One candidate at a time, MACE-MPA-0 calculations in MACE 0.3.16 give the Debye temperature of 12 crystals of two elements, until one reaches 284.7 K within 10.0 K. The candidates and their known mean atomic masses are as follows.

```
candidate          mean atomic mass (u)
TiW2 (CdI2 type)                    139
Zr7Co6 (R-3m)                        76
Co2Ag3 (R-3m)                        88
Sn5C3 (P-43m)                        79
LaBi (rock salt)                    174
CoSi (CsCl type)                     44
TaFe3 (Fm-3m)                        87
BAs (zinc blende)                    43
TaTe4 (P4/mcc)                      138
CoCu (P-3m1)                         61
CoRh (P4/nmm)                        81
Co2Ni (CdI2 type)                    59
```

Within crystals of two elements, earlier results link a higher mean atomic mass to a lower Debye temperature in most cases. This points the search to the next candidate.

For TaFe3, calculated first, the result is 370.9 K.

Since the value exceeds the target, TaTe4 follows, with a higher mean atomic mass of 138 u. It yields 189.3 K.

Since the value falls short of the target, Co2Ag3 follows, with a lower mean atomic mass of 88 u. It yields 277.7 K.

Its value matches the target of 284.7 K within the tolerance, so this is the crystal the search looked for.